Finding the pressure at which InCuAg (P-6m2) reaches a target volume per atom

At which pressure does the volume per atom of InCuAg (P-6m2) come to 16.536 Å³, within 0.070 Å³? This was determined from PET-MAD-S 1.6 calculations in UPET 0.3.1. Within this study, runs can be made at 0, 3, 6 and 9 GPa and at no other setting.

The first run, at 0 GPa, gives 17.104 Å³. At this stage the result was too high. It is known that pressure lowers the volume per atom, so 6 GPa was chosen next, giving 16.121 Å³. The linear estimate from the last two runs is about 3.5 GPa. Choosing the nearest setting, 3 GPa, gives 16.565 Å³. The result agrees with the target of 16.536 Å³ within the tolerance, so the search stopped here.